### Finding the share of Hf replaced by Sn that gives Hf3GeO8 (P-4m2) a chosen volume per atom

We want to know at which share of Hf replaced by Sn the volume per atom of Hf3GeO8 (P-4m2) reaches 27.653 Å³, within 0.020 Å³. We answer this with MACE-MPA-0 calculations in MACE 0.3.16. Runs are available at 0, 33.3, 66.7 and 100 % and at no other settings.

A first calculation at 0 % returns 28.061 Å³.

With the first run at a limit of the range and its value too high, the remaining choices all lie on one side. The run at 66.7 % yields 27.702 Å³.

The change was in the right direction but too small. Going further, to 100 %, gives 27.660 Å³.

This is within the tolerance, so the search is complete.